# Searching crystals that contain oxygen for a wanted mean nearest-neighbour distance

Our candidates are 10 crystals that contain oxygen. The goal is a mean nearest-neighbour distance of 2.0861 Å, within 0.0100 Å. Each calculation uses PBEsol in VASP and covers one crystal. Here is the mean atomic mass of each candidate. These values are already known.

| candidate | structure | mean atomic mass (u) |
|---|---|---|
| SiGeSn2O8 | Immm | 38.8 |
| Ba5Se4O | I4/mmm | 101.9 |
| ZnGeO3 | R-3c | 37.2 |
| Na2NiO2 | Cmc2_1 | 27.3 |
| LuAlBi2O6 | P4/mmm | 71.6 |
| NbAlO4 | P-4m2 | 30.6 |
| VZn2BO6 | R3 | 28.9 |
| HfSnO4 | Pnc2 | 60.2 |
| HfGe3O8 | P2/m | 43.7 |
| LuScAlInO6 | R3 | 45.8 |

Earlier results give us a rule of thumb for crystals that contain oxygen. When the mean atomic mass is higher, the mean nearest-neighbour distance is mostly larger too. This guides which candidate we try.

First up is LuScAlInO6, with a mean nearest-neighbour distance of 1.9962 Å.

Too low. The next candidate should have a higher mean atomic mass. We choose HfSnO4, whose mean atomic mass is 60.2 u, and get 2.0301 Å.

We are below the target. So we look for a higher mean atomic mass. LuAlBi2O6, at 71.6 u, gives 2.0877 Å.

This is the crystal we were looking for.